I looked among 10 films that contain gallium for a band gap of 2.256 eV, within 0.040 eV. The band gap was calculated for one candidate after another, with PBE in VASP. I start from the mean nearest-neighbour distances obtained in earlier calculations, which the table below gives for each candidate.

| candidate | crystal structure | film | mean nearest-neighbour distance (Å) |
|---|---|---|---|
| TiGaSb(100) | Fdd2 | 5.3 Å | 2.63 |
| GaMoSi(0001) | P3_212 | 8.8 Å | 2.57 |
| Al4GaSbAs4(11-20) | R3m | 8.3 Å | 2.49 |
| GaCuPCl(11-20) | R3m | 3.9 Å | 2.21 |
| AlGaCoRu(110) | P4mm | 8.4 Å | 2.49 |
| AlGa2P2N(100) | Imm2 | 7.3 Å | 2.13 |
| AlGaInP3(11-20) | P3m1 | 6.0 Å | 2.39 |
| GaAlSb2(11-20) | P3m1 | 8.8 Å | 2.67 |
| Hf5Ga4Sn6(0001) | – | 13 Å, Ga at the surface | 2.89 |
| GaInTe2(11-20) | R-3m | 6.4 Å | 2.85 |

For films that contain gallium, earlier results indicate that a larger mean nearest-neighbour distance mostly goes with a smaller value of band gap, and I chose the candidates with this in mind.

1. For the first candidate, AlGaCoRu(110), the band gap is 0.000 eV.
2. Too low, so I looked for a smaller mean nearest-neighbour distance and took GaCuPCl(11-20) (2.21 Å). The result is 2.233 eV.

This crystal is the one I was looking for.